The mean nearest-neighbour distance of Ca2TeSe (R3m) is to reach 2.9005 Å, within 0.0004 Å, by a suitable choice of strain along [0001] under uniaxial stress. Calculations with PET-MAD-S 1.6 in UPET find it. Only the settings -1.5, -0.75, 0, +0.75 and +1.5 % can be used for runs.

A first run at 0 % yields 2.8997 Å. The value is too low. We know that stretching a crystal usually moves its atoms apart, so +0.75 % is the setting to try, and it yields 2.9017 Å. Neither 0 % nor +0.75 % is within the tolerance, although 2.9005 Å lies between their results. Of the two, 0 % is closer, with 2.8997 Å. Straight-line interpolation puts the target at about +0.30 %.